We want to find, among 11 crystals that contain phosphorus, one whose minimum direct gap is 1.590 eV to within 0.200 eV. Each candidate is calculated in turn with HSE06@PBE in GPAW. Before these calculations, all structures were relaxed with PBE.

The following table lists the mean atomic mass of all candidates, which is already available.

| candidate | structure | mean atomic mass (u) |
|---|---|---|
| Al3GaP4 | P-43m | 34.3 |
| Al4GaSbP4 | Cm | 42.3 |
| AlPO4 | P6_3mc | 20.3 |
| AlGa2SbP2 | Cm | 58.4 |
| Ag2PdP2O7 | C2/c | 41.3 |
| AlGaSbP | Cm | 62.4 |
| In6AsP5 | R3 | 76.6 |
| Li4Zn4AsP3 | P-43m | 38.1 |
| AlGa5P6 | Cm | 46.8 |
| Al8As3P5 | Pm | 37.2 |
| RbPH2O4 | Fdd2 | 22.8 |

The choice is guided by a pattern seen in earlier results for crystals that contain phosphorus: a higher mean atomic mass mostly comes with a smaller minimum direct gap. For AlPO4, the first candidate, the calculation yields 7.098 eV. The target lies below this value. The next crystal should have a higher mean atomic mass, and AlGaSbP, at 62.4 u, is chosen. Its result is 1.077 eV. The linear estimate from the last two results is a mean atomic mass of about 58.8 u, so we take AlGa2SbP2, whose mean atomic mass of 58.4 u is nearest among those left. It gives 1.520 eV. Since the result agrees with the target value, 1.590 eV, within the tolerance, this is the crystal we wanted.